Here the task is to pick, out of 10 films that contain nitrogen, one whose work function is 3.20 eV, within 0.06 eV. Each candidate is run separately with r2SCAN in VASP. For each candidate, the mean nearest-neighbour distance is available from earlier calculations:

```
candidate        crystal structure    film  mean nearest-neighbour distance (Å)
Hf2TiCN2(11-20)               P3m1   9.5 Å                               2.1314
HfTi2CN2(010)                 Immm   4.4 Å                               2.1137
ZrHf3Ti2N6(100)               C2/m  14.1 Å                               2.1505
ZrTiN2(11-20)                P-6m2   6.1 Å                               2.0390
Sc3Al2N5(100)                 C2/m   4.4 Å                               1.9494
ZrTi2N3(10-10)               P-3m1   8.0 Å                               2.0304
TiMo3N2(010)                  Imm2   4.2 Å                               2.0806
ZrN(001)                 rock salt  11.4 Å                               2.2540
Nb2VCN2(110)                I4/mmm   6.5 Å                               2.0714
TaWN2(100)                    Imm2   7.2 Å                               2.1264
```

Earlier results for films that contain nitrogen show that those with a larger mean nearest-neighbour distance mostly have a smaller work function, which helps guide the choice. Starting with ZrN(001), the result is 2.18 eV. Since the result is below the target, I picked ZrHf3Ti2N6(100), with a smaller mean nearest-neighbour distance of 2.1505 Å, and got 2.99 eV. A straight line through the last two results puts the target at a mean nearest-neighbour distance of about 2.1237 Å. Of those left, TaWN2(100) comes nearest (2.1264 Å), and it gives 4.66 eV. The last two results, joined by a straight line, reach the target at a mean nearest-neighbour distance of about 2.1475 Å. So next is Hf2TiCN2(11-20), with 2.1314 Å, giving 3.24 eV. Close enough: this is the crystal that was wanted.